The exercise asked which of 8 point defects in crystals that contain bismuth had a defect formation energy of 1.56 eV, within 0.04 eV. The defect formation energy was calculated with PET-OMAD-S+D3(BJ) in UPET, one candidate at a time.

From earlier calculations, the outward shift of the neighbours was available for all candidates, as shown here.

```json
[
  {"candidate": "BiSbTe2Se", "crystal structure": "R3m", "defect": "Sb-on-Se antisite, cell of 35 atoms", "mean outward shift of neighbours (Å)": -0.01},
  {"candidate": "BiSb3Te6", "crystal structure": "R3m", "defect": "Te vacancy (site 2 of 6), cell of 29 atoms", "mean outward shift of neighbours (Å)": -0.15},
  {"candidate": "Bi3Te2Se", "crystal structure": "P3m1", "defect": "Se vacancy (site 2 of 2), cell of 35 atoms", "mean outward shift of neighbours (Å)": -0.26},
  {"candidate": "BiSb3Te5Se", "crystal structure": "Cm", "defect": "Te vacancy (site 2 of 5), cell of 29 atoms", "mean outward shift of neighbours (Å)": -0.17},
  {"candidate": "SnBiSbTe4", "crystal structure": "–", "defect": "Bi-on-Sb antisite, sheet, cell of 28 atoms", "mean outward shift of neighbours (Å)": 0.05},
  {"candidate": "PbBi4Te7", "crystal structure": "P-3m1", "defect": "Te vacancy (site 3 of 4), cell of 35 atoms", "mean outward shift of neighbours (Å)": -0.28},
  {"candidate": "BiSb3Te4S2", "crystal structure": "R3m", "defect": "Bi-on-Te antisite (site 3 of 4), cell of 30 atoms", "mean outward shift of neighbours (Å)": -0.03},
  {"candidate": "Bi6TeSe5", "crystal structure": "P3m1", "defect": "Se vacancy (site 2 of 5), cell of 35 atoms", "mean outward shift of neighbours (Å)": -0.32}
]
```

Among point defects in crystals that contain bismuth, earlier results showed that the defect formation energy was mostly lower where the outward shift of the neighbours was larger. The search followed this trend.

The search started with the Te vacancy in BiSb3Te6. Its defect formation energy was 1.48 eV.

Since the value was below the target, the search moved to a smaller outward shift of the neighbours with the Te vacancy in BiSb3Te5Se, at -0.17 Å, which gave 1.54 eV.

The result was within the tolerance of the target, which identified this crystal as the one sought.